Finding the thickness of a film with (0001) faces at which Ti2O3 (R-3c) has a desired mean nearest-neighbour distance

Using the unnamed code with LDA, we searched for the thickness of a film with (0001) faces that brought the mean nearest-neighbour distance of Ti2O3 (R-3c) to 1.8897 Å, within a tolerance of 0.0040 Å. Only the settings 4.6, 6.9, 9.2 and 11.5 Å were available for the calculations.

The first run, at 11.5 Å, gave 1.9229 Å.

With the first result too high at an end of the available range, all remaining candidates lay on a single side. 6.9 Å was tried next and gave 1.8908 Å. The target of 1.8897 Å was thus met within the tolerance, and no further runs were made.